## A crystal with a target minimum direct gap among crystals of space group I-4m2

To find which of 9 crystals of space group I-4m2 comes within 0.1 eV of a minimum direct gap of 1.9 eV, I ran PBE in VASP for one candidate at a time. Earlier calculations already give the formation energy of every candidate. They are listed below.

```
candidate  formation energy (eV/atom)
Al3P2N                         −0.659
HgPb4S5                        −0.303
ScTaSi2O8                      −2.945
Cd3Te2S                        −0.485
Al5As4P                        −0.511
TaSi2SbO8                      −2.341
CdPb4Se5                       −0.421
Be5TeS4                        −0.853
GaIn2P3                        −0.273
```

For crystals of space group I-4m2, earlier results show a smaller minimum direct gap mostly in those with a higher formation energy. The search follows this. First candidate: HgPb4S5, giving 1.0 eV. The result is below the target, so I took Be5TeS4, with a lower formation energy of −0.853 eV/atom. It gives 1.9 eV. This crystal is the one being sought, so the search ends after two runs.